On the biaxial strain in the (0001) plane required for a prescribed volume per atom of Al3As2P (P3m1)

This section determines the biaxial strain in the (0001) plane at which the volume per atom of Al3As2P (P3m1) equals 22.22 Å³ to within 0.02 Å³, using PBEsol calculations in VASP. The available runs are restricted to -0.5, 0, +0.5 and +1 %, and no intermediate settings can be computed.

Starting at 0 %, the calculation returns 22.07 Å³.

The current value is too low. It is known that stretching a crystal usually gives it more volume. The search therefore moves to +0.5 %, which yields 22.23 Å³.

Since this is within the tolerance, the search terminates here, having required two runs.

From interpolation between the calculated points, a value of exactly 22.22 Å³ corresponds to about +0.469 %.